### Searching crystals of space group Fm-3m for a chosen minimum direct gap

We look for a minimum direct gap of 1.98 eV, within 0.20 eV, among 8 crystals of space group Fm-3m. Each candidate is calculated separately. The method is r2SCAN, the program GPAW. We start from the mean atomic mass, which is known for all candidates:

\begin{tabular}{lr}
\hline
candidate & mean atomic mass (u) \\
\hline
La2ScAlSe6 & 82 \\
Na3ScF6 & 23 \\
Cs2TaNbO6 & 64 \\
Na3InF6 & 30 \\
Cs2InAgBr6 & 97 \\
Na3GaF6 & 25 \\
Na3TlF6 & 39 \\
Na3AlF6 & 21 \\
\hline
\end{tabular}

The mean atomic mass helps us here. In earlier results for crystals of space group Fm-3m, crystals with a higher mean atomic mass mostly had a smaller minimum direct gap.

1. We begin with Cs2InAgBr6 and obtain 0.73 eV.
2. Too low. We need a lower mean atomic mass, so we take La2ScAlSe6 (82 u). It gives 1.12 eV.
3. The value is below the target. Next comes Cs2TaNbO6, whose mean atomic mass is lower at 64 u. The result is 1.96 eV.

So this is the crystal we were looking for.